### Searching crystals of space group Pm for a given maximum zone-centre phonon frequency without LO shift

The goal is to find, among 12 crystals of space group Pm, a crystal whose maximum zone-centre phonon frequency without LO shift is 230.72 cm⁻¹ to within 10.00 cm⁻¹. The maximum zone-centre phonon frequency without LO shift was computed with PET-MAD-S 1.6+D3(BJ) in UPET 0.3.1, candidate by candidate.

The table below lists the bulk modulus of each candidate, as known from earlier calculations.

| candidate | bulk modulus (GPa) |
|---|---|
| Al6SbAsP4 | 73 |
| ScSb3Te4Se2 | 27 |
| BiSb3Te3Se3 | 30 |
| In10SbAsP8 | 63 |
| NbAlAs2Br2 | 27 |
| Y3Sc2InN6 | 168 |
| W2Mo2Te5S3 | 35 |
| Zr3SnSe6S2 | 34 |
| Al10SbAsP8 | 76 |
| ZrPtSe2S2 | 36 |
| Ga2In2TeSe3 | 27 |
| Hg4Se3S | 51 |

Looking at earlier results for crystals of space group Pm, those with a higher bulk modulus tend to have a higher maximum zone-centre phonon frequency without LO shift. I used that to pick candidates.

Al10SbAsP8 comes first, at 472.92 cm⁻¹.

That's above the target. Next is ScSb3Te4Se2, whose bulk modulus is lower at 27 GPa, and it gives 229.52 cm⁻¹.

This crystal fits 230.72 cm⁻¹, which means the search is over after two runs.